# Finding the biaxial strain in the (0001) plane that gives GaSe (P6_3mc) a chosen minimum direct gap

Here we look for the biaxial strain in the (0001) plane at which the minimum direct gap of GaSe (P6_3mc) equals 0.5 eV, within 0.1 eV, based on vdW-DF-cx calculations in VASP. The structures used here come from an earlier relaxation with PBE+D3(BJ). Runs are available only at the following settings: -2.4, -1.2, 0, +1.2 and +2.4 %.

At 0 %, the starting point, the result is 0.8 eV. Since the result lies above the target and one run says nothing about the trend, a second run is made at +2.4 %. It yields 0.2 eV. A linear estimate based on the last two runs suggests +1.2 %. Since +1.2 % is the nearest setting available, that is where the next run goes. It gives 0.5 eV. The result lies within the tolerance, and the search is finished.